**Tuning the volume per atom of Ti2Pt2SiGe (P-4m2) by adjusting the strain along [100] under uniaxial stress**

The aim here is to find the strain along [100] under uniaxial stress at which Ti2Pt2SiGe (P-4m2) has a volume per atom of 17.027 Å³, give or take 0.010 Å³, using calculations with r2SCAN in the unnamed plane-wave code. Any answer has to come from a short list, since runs are available at -3.6, -2.4, -1.2 and 0 % and nowhere in between.

At 0 %, the starting point, the result is 17.176 Å³.
Because stretching a crystal usually gives it more volume, a value that is too high points towards −2.4 %. Running that setting yields 17.027 Å³.
The result is within the tolerance, so the search finishes after two runs.